Choosing the pressure at which SiC (zinc blende) attains a required width of the top valence band

We want the pressure at which SiC (zinc blende) has a width of the top valence band of 4.86 eV, within 0.02 eV. To find it, runs are made with LDA in the unnamed plane-wave code. The choice of settings is limited to -2, -1, 0, 0.9, 4.5, 15, 22.5 and 30 GPa, and no further values can be calculated.

At 0 GPa, the starting point, the result is 4.79 eV. The value is too low. A single run cannot tell us in which direction to move, so we try -1 GPa next, which gives 4.77 eV.

The last two points, joined by a straight line, reach the target at about 3.50 GPa. The closest available setting, 4.5 GPa, gives 4.86 eV. At 4.5 GPa, with 4.86 eV, the target of 4.86 eV is met. This took three runs.